The goal is the biaxial strain in the plane normal to [001] at which Sn (diamond) has a shortest interatomic distance of 2.812 Å, to within 0.003 Å. Runs use PBEsol in the unnamed code. The calculations can be run at -2.5, -1.5, -1, 0, +0.5, +1.5, +2, +2.5 and +3 % and at no other settings.

The search begins at -1.5 %, with a result of 2.818 Å.

Stretching a crystal usually moves its atoms apart. With the value so far too high, the search continues at -2.5 %, which yields 2.810 Å.

This is within the tolerance, so the search ends.